## CaIn2Si2 (P4mm): the biaxial strain in the (001) plane required for a given volume per atom

The question was at which biaxial strain in the (001) plane the volume per atom of CaIn2Si2 (P4mm) reaches 27.9 Å³, within 0.1 Å³. It was answered by calculations with PBE+D3 in VASP. The settings at which runs are possible are limited to 0, +1, +2 and +3 %.

The first run, at 0 %, gave 27.5 Å³.

The run so far gave a value that is too low, and stretching a crystal usually gives it more volume. This points towards +1 %, which was run next and gave 27.9 Å³.

With this result the target of 27.9 Å³ is reached within the tolerance, and the search was ended after two runs.